**The minimum direct gap of crystals that contain gallium: a targeted search**

The question addressed here is which of 10 crystals that contain gallium has a minimum direct gap of 2.67 eV, within 0.20 eV. The minimum direct gap is calculated with HSE06 in VASP, one candidate at a time. The calculations were performed on structures relaxed beforehand with r2SCAN.

For all candidates, the mean atomic mass is available beforehand. The values are as follows.

| candidate | structure | mean atomic mass (u) |
|---|---|---|
| Al3Ga2As5 | R3m | 59.5 |
| GaInAs2 | R3m | 83.6 |
| Mg2Sc3GaO8 | R-3m | 27.2 |
| SrTiGa2O6 | R32 | 37.1 |
| Ga5BN6 | R3 | 37.0 |
| ScGaIn2N4 | Cm | 50.0 |
| ScGaO3 | P6_3/mmc | 32.5 |
| AlGaIn4P6 | P3m1 | 61.8 |
| Ga3In2N5 | I-4m2 | 50.9 |
| Al2Ga3Sb4As | Imm2 | 82.5 |

The choice is guided by earlier results for crystals that contain gallium, in which those with a higher mean atomic mass mostly have a smaller minimum direct gap.

Starting with ScGaO3, the calculation gives a minimum direct gap of 4.83 eV. As the value exceeds the target, the next candidate is chosen with a higher mean atomic mass. This is Al3Ga2As5 (59.5 u), which yields 1.91 eV. A straight line through the last two results puts the target at a mean atomic mass of about 52.5 u. Of those left, Ga3In2N5 comes nearest (50.9 u), and it gives 1.65 eV. The result for Ga3In2N5 moved away from the target, contrary to the rule of thumb, so the mean atomic mass is evidently not the only factor. The search continues. Since the value is too low, a candidate with a lower mean atomic mass follows, namely SrTiGa2O6 with 37.1 u. The calculation gives 3.25 eV. Since the value is too high, a candidate with a higher mean atomic mass follows, namely ScGaIn2N4 with 50.0 u. The calculation gives 2.60 eV. The result matches the target of 2.67 eV, so this is the crystal that was looked for.